Which of 13 crystals that contain hafnium has a formation energy of −1.25 eV/atom within 0.10 eV/atom? To answer this, candidates were calculated one after another using PBEsol as implemented in SIESTA 5.4.2. For all candidates, the mean atomic mass is available beforehand, as listed below.

| candidate | structure | mean atomic mass (u) |
|---|---|---|
| Sr3Hf2SnO9 | P-3m1 | 59 |
| HfTiV2Si8 | Cm | 46 |
| HfSnPb2O6 | P4mm | 81 |
| HfPtSi | half-Heusler | 134 |
| HfNbV2N4 | P3m1 | 54 |
| Zr2HfN3 | Cmcm | 67 |
| HfTaC2 | P-3m1 | 96 |
| LuY3Zr4Hf8 | P-6m2 | 140 |
| Zr4Hf2P5C | P3m1 | 74 |
| HfTiW2Si4 | Pmm2 | 88 |
| LiZr2Hf | Pmm2 | 92 |
| ZrHf3O8 | Pmm2 | 63 |
| HfTi3O8 | P2/m | 38 |

The choice of the next candidate draws on earlier results for crystals that contain hafnium, in which a higher mean atomic mass was mostly accompanied by a higher formation energy.

The calculation for LuY3Zr4Hf8, the first candidate, gives 0.07 eV/atom. As the result exceeds the target, we turned to HfTaC2, whose mean atomic mass is lower (96 u). The calculated value is −0.45 eV/atom. This is too high, so a crystal with a lower mean atomic mass was chosen next: Zr4Hf2P5C, with a mean atomic mass of 74 u. It gives −1.32 eV/atom. This crystal meets the requirement, and no further candidates were examined.